Using LAMMPS with rigid-ion Morse, we look for the strain along [001] under uniaxial stress at which the mean nearest-neighbour distance of MgZn2O3 (I4/mmm) comes to 2.054 Å, to within 0.002 Å. Runs are possible only at -2.25, -1.5, -0.75 and 0 %.

Starting at -2.25 % yields 2.040 Å. It is known that stretching a crystal usually moves its atoms apart. With the current value too low, that points to -0.75 %, and the run there gives 2.071 Å.

From the last two results, a straight line suggests roughly -1.57 %. The nearest choice is -1.5 %, which gives 2.055 Å. This falls within the tolerance, so the search for 2.054 Å ends with three runs.